We now use MACE 0.3.16 and MACE-MPA-0 to find out at what biaxial strain in the (0001) plane the mean nearest-neighbour distance of LiTa2AgO6 (R3) comes to 2.0025 Å, allowing a tolerance of 0.0010 Å. Runs are possible at -3, -2, -1 and 0 %, and at no other settings in between or beyond these.

At 0 %, the first run comes out at 2.0111 Å.
At the moment the value is too high. It helps to recall that stretching a crystal usually moves its atoms apart. Following this, we choose −2 %, and the result is 1.9931 Å.
If we draw a straight line through the last two results, it meets the target at roughly −1.0 %. We therefore run at −1 %, the closest available setting, and get 2.0018 Å.
This is within the tolerance, so the search ends here.